Here we look for a share of Hf replaced by Zr that brings the mean nearest-neighbour distance of CaHfTe3 (Pnma) to 2.9133 Å. The tolerance is 0.0005 Å. The runs use PBEsol in Quantum ESPRESSO. Keep the available settings in mind. They are 0, 25, 50, 75 and 100 %, and nothing in between.

First run: at 50 %, we get 2.9048 Å. The result is too low. To see which way to go, we need a second run. At 25 % we get 2.9036 Å. The value moved away from the target. We turn around and try 75 %. It gives 2.9086 Å. The value moved toward the target, but not all the way. The next setting is 100 %, further on. There we get 2.9132 Å. Good, that is within the tolerance. No more runs are needed.